## A search through lithium vacancies for a specific defect formation energy

Out of 10 lithium vacancies, the goal is one with a defect formation energy of 3.640 eV, within 0.100 eV. Candidates are calculated one after another with PET-MAD-S 1.6 in UPET.

From earlier calculations we already know the outward shift of the neighbours of each candidate:

```
candidate  crystal structure                                                                defect  mean outward shift of neighbours (Å)
LiNbSO                  Pmm2                                          Li vacancy, cell of 31 atoms                                  0.13
LiAgIr2O6                 R3                                          Li vacancy, cell of 39 atoms                                  0.11
LiAg3O2                 Ibam                                          Li vacancy, cell of 23 atoms                                  0.24
LiMgSb          half-Heusler                                          Li vacancy, cell of 47 atoms                                 -0.25
LiPd                 WC type                                          Li vacancy, cell of 35 atoms                                 -0.05
Li3In                 I4/mmm                            Li vacancy (site 2 of 2), cell of 31 atoms                                 -0.06
LiC6                  P6/mmm  Li vacancy, −3% biaxial strain in the (0001) plane, cell of 41 atoms                                 -0.03
LiYS2                   R-3m                                          Li vacancy, cell of 27 atoms                                  0.08
LiIn               CsCl type                                          Li vacancy, cell of 31 atoms                                 -0.11
LiPt               CsCl type                                          Li vacancy, cell of 31 atoms                                 -0.07
```

Looking at earlier results for lithium vacancies, the ones with a larger outward shift of the neighbours mostly show a higher defect formation energy, so the outward shift of the neighbours serves as a guide in the choice.

Starting with the Li vacancy in LiMgSb, the result is 0.203 eV. We are below the target, so I chose the Li vacancy in LiYS2, which has a larger outward shift of the neighbours (0.08 Å). The calculation gives 3.403 eV. Drawing a straight line through the last two points, the target sits near an outward shift of the neighbours of 0.10 Å. The closest remaining crystal is the Li vacancy in LiAgIr2O6, at 0.11 Å, which gives 3.704 eV. So this crystal is the one, found after three runs.